### A crystal with a set maximum zone-centre phonon frequency without LO shift, chosen from crystals that contain yttrium

Among 14 crystals that contain yttrium, the aim is to find a crystal with a maximum zone-centre phonon frequency without LO shift of 279.6 cm⁻¹, within 20.0 cm⁻¹. The calculations use SevenNet-0 in SevenNet 0.13.0 and treat one candidate at a time. Earlier calculations give the following bulk modulus for each of the candidates.

```
candidate,bulk modulus (GPa)
YTiAl2O6 (P-3m1),179
PrYO2F2 (R3m),117
LaYNi2O6 (P4/mmm),161
YScIn2N4 (Cm),156
LaY (P3m1),30
YSc2Al2N5 (R3m),226
YScAl2O6 (P-3m1),181
LuYO3 (P3m1),152
Y2TaP3O (Immm),107
YAlO3 (R32),166
YZrPt2 (Amm2),120
LaYGa2O6 (P4/mmm),180
YScAl2As4 (I4/mmm),83
Y3Sc2InN6 (Cm),161
```

Earlier results for crystals that contain yttrium show that those with a higher bulk modulus mostly have a higher maximum zone-centre phonon frequency without LO shift. This guides the choice of the next candidate.

LaYGa2O6 is calculated first. Its maximum zone-centre phonon frequency without LO shift is 714.8 cm⁻¹.

The result lies above the target. The next candidate therefore has a lower bulk modulus: YScAl2As4, at 83 GPa, which gives 220.0 cm⁻¹.

According to a straight line through the last two results, a bulk modulus of about 95 GPa should meet the target. The closest of the remaining crystals is Y2TaP3O, with 107 GPa, which gives 555.8 cm⁻¹.

The search stops without a match. Based on the values obtained so far, a suitable crystal would need a bulk modulus from 83 GPa to 107 GPa, and no remaining candidate has one in that range. Of the crystals computed, YScAl2As4 came nearest, with 220.0 cm⁻¹.